Problem: at which pressure does the lattice parameter a of TaVO5 (Pm) reach 3.72 Å, within 0.01 Å? We answer this with calculations using PBE in GPAW. The allowed settings are 0, 5, 10 and 15 GPa, and no others.

A first calculation at 0 GPa yields 3.85 Å.

The value so far is too high. We know that pressure usually shortens the lattice parameters. This tells us which side to search. The next setting is 10 GPa, and it gives 3.72 Å. This lies within the tolerance, so we are done.